Among 15 crystals of space group P1, we seek one with a band gap of 2.0 eV ± 0.2 eV, computing candidates in turn with HSEsol using VASP. The underlying crystal structures were obtained by relaxation with PBE. Known values of mean atomic mass for all candidates are given below.

| candidate | mean atomic mass (u) |
|---|---|
| Mg4HfSi2SnN8 | 35.17 |
| HfSiGe2N4O2 | 43.99 |
| CsCrAsPTe7 | 107.64 |
| Ga7Sb3As2P2 | 76.08 |
| Si2GeSnO8 | 31.29 |
| Nb4AsP3 | 67.43 |
| AlInAg2O4 | 52.69 |
| HfSi4PbN8 | 43.58 |
| W2MoSi5Ge | 75.19 |
| Ga7Sb3As3P | 79.22 |
| Mg4Si2GeSnN8 | 28.55 |
| Hf2TiGeO8 | 50.46 |
| TiSi2GeN4O2 | 26.47 |
| ZrTiSi2O8 | 26.94 |
| ZrWS4 | 67.22 |

Guided by earlier results, in which crystals of space group P1 with a higher mean atomic mass mostly show a smaller band gap, the search proceeds accordingly. The calculation begins with Nb4AsP3 and yields 0.0 eV. This is too low, so a crystal with a lower mean atomic mass follows: HfSi4PbN8 (43.58 u), giving 1.9 eV. This is the crystal sought, found after two runs.